# Search over share of Cl replaced by Br for a chosen maximum zone-centre vibration frequency of Rb2TeCl6 (Fm-3m)

The task is to find the share of Cl replaced by Br at which Rb2TeCl6 (Fm-3m) has a maximum zone-centre vibration frequency of 267.0 cm⁻¹, to within 5.0 cm⁻¹. I use LDA in the unnamed plane-wave code for the runs. The workflow only runs at a fixed set of settings, so I can choose among 0, 16.7, 50, 83.3 and 100 % and no other values.

The first run, at 100 %, gives 203.1 cm⁻¹. Because the first run, at the end of the range, gave a value that was too low, I could only move in one direction. I chose 50 % and obtained 270.0 cm⁻¹. The value is within the tolerance, which completes the search in two runs.